**Finding the pressure at which Si3GeC4 (R3m) attains a chosen mean nearest-neighbour distance**

The aim here is to find at which pressure the mean nearest-neighbour distance of Si3GeC4 (R3m) comes to 1.8279 Å, within 0.0030 Å. I answer this with PET-OMAD-S calculations in UPET. Calculations can be carried out only at the following settings: 0, 5, 10, 15 and 20 GPa.

The first run, at 5 GPa, gave 1.8145 Å. Given that pressure usually brings the atoms closer together, and that the value so far was too low, the appropriate next setting was 0 GPa. At this setting I found 1.8300 Å. With this value inside the tolerance, I stopped the search after two runs in total. If I interpolate between the runs, I obtain about 0.68 GPa as the setting giving exactly 1.8279 Å.